## Control of the minimum direct gap of K3TaNb2O9 (Cmmm) by biaxial strain in the (001) plane

At which biaxial strain in the (001) plane does the minimum direct gap of K3TaNb2O9 (Cmmm) reach 1.84 eV, within 0.01 eV? We answer this with PBEsol calculations in VASP. The accessible settings are restricted to -0.8, 0, +0.8 and +1.6 %.

At -0.8 %, the result is 2.00 eV. The first run, at an extreme setting, gave a value too high, so only settings on one side remain. 0 % is next and gives 1.97 eV. The direction is right, the step too small. At +0.8 %, further on, the result is 1.87 eV. Moving further in the same direction, to +1.6 %, yields 1.83 eV. This is within tolerance of the target, and no further runs are needed.